Question: which of 13 crystals of space group Pm-3m reaches a density of states near the Fermi level of 0.244 states/eV per atom, to within 0.030 states/eV per atom? Candidates are run one after another with r2SCAN in the unnamed plane-wave code.

The table below lists the mean nearest-neighbour distance of each candidate, as found in earlier calculations.

| candidate | mean nearest-neighbour distance (Å) |
|---|---|
| LaC6 | 1.553 |
| Sc3ZnO | 2.353 |
| ScRh3B | 2.215 |
| Zr4CN3 | 2.308 |
| Ti3AlC | 2.256 |
| Sc3InN | 2.412 |
| Sc3InO | 2.401 |
| Sr3GaO | 2.773 |
| Ba3ZnO | 2.955 |
| NbSi3N4 | 2.156 |
| Ca3GaO | 2.585 |
| TaO | 2.104 |
| LaB6 | 1.860 |

For crystals of space group Pm-3m, earlier results point to a rule: a larger mean nearest-neighbour distance usually means a higher density of states near the Fermi level. That guides the choice of candidates.

A first calculation for ScRh3B gives a density of states near the Fermi level of 0.618 states/eV per atom. That is too high, so next comes a crystal with a smaller mean nearest-neighbour distance: LaB6, at 1.860 Å. It gives 0.125 states/eV per atom. The last two results, joined by a straight line, point to a mean nearest-neighbour distance near 1.946 Å. Of the remaining crystals, TaO fits best (2.104 Å). Its result is 0.262 states/eV per atom. This is the crystal the search was after, found after three runs.